Finding the share of Bi replaced by Sb that gives Bi3As5Te6 (Pm) a chosen lattice parameter b

Which share of Bi replaced by Sb gives Bi3As5Te6 (Pm) a lattice parameter b of 4.0985 Å, within 0.0030 Å? We find out by calculation with HSE06 in VASP. Runs are available only at 0, 33.3, 66.7 and 100 %.

We begin at 66.7 %. The result is 4.1121 Å.

We are above the target. To learn the direction, a second run is needed. At 0 % it gives 4.1527 Å.

Fitting a straight line to the last two runs gives about 89 %. So the next run is at 100 %. It gives 4.0970 Å.

The target was 4.0985 Å. This result lies within the tolerance, so we stop after three runs.